The candidates are 9 crystals that contain sulfur, and the target is an effective electron mass of 0.18 mₑ, within 0.01 mₑ. Calculations with r2SCAN+D3(BJ) in VASP treat them one at a time. All structures were first relaxed with PBEsol and then used for these calculations. For each candidate, the minimum direct gap is known from earlier calculations and appears in the following table.

| candidate | minimum direct gap (eV) |
|---|---|
| Cd5HgSe4S2 (P3m1) | 0.59 |
| Al2CS (P3m1) | 2.71 |
| MgZn2SeS2 (I-4m2) | 2.62 |
| Cd5SnSe4S2 (P3m1) | 1.13 |
| ZnCd5Se4S2 (P3m1) | 1.18 |
| Mg6ZnS7 (R-3m) | 2.84 |
| Mg3Te2S (P-3m1) | 1.89 |
| MgCd2SeS2 (I-4m2) | 1.93 |
| MgZnCd2S4 (P3m1) | 2.16 |

Within crystals that contain sulfur, those with a larger minimum direct gap have mostly shown a larger effective electron mass in earlier results, and the selection follows this rule.

1. Cd5HgSe4S2 comes first and gives 0.08 mₑ.
2. Since the result falls short of the target, the next choice is ZnCd5Se4S2, whose minimum direct gap of 1.18 eV is larger. It yields 0.12 mₑ.
3. Following a straight line through the two latest results, the target lies at a minimum direct gap near 2.06 eV, so MgZnCd2S4 (2.16 eV), the nearest remaining candidate, is tried and gives 0.20 mₑ.
4. A linear estimate from the last two results places the target near a minimum direct gap of 1.92 eV. The closest remaining candidate is MgCd2SeS2 (1.93 eV), which yields 0.18 mₑ.

The search therefore ends here, with this crystal as the one sought.